The aim is to find the thickness of a film with (11-20) faces that brings the electron affinity of In2SbP (P3m1) to 4.327 eV with a tolerance of 0.040 eV. Calculations are carried out at the PBE level in the unnamed code. The search is restricted to the discrete settings 4.4, 8.9, 13.3 and 17.8 Å.

An initial run at 4.4 Å yields 3.581 eV. With the extreme setting yielding an insufficient value in the first run, the remaining candidates all lie on a single side. The subsequent calculation at 13.3 Å returns 4.183 eV. The direction of the last step was correct but its size too small. Continuing to 17.8 Å gives 4.307 eV. The result agrees with 4.327 eV to within the tolerance, so the search ends here, after three runs in total.

All calculations are summarised in the following table, in chronological order.

```
thickness (Å),electron affinity (eV)
4.4,3.581
13.3,4.183
17.8,4.307
```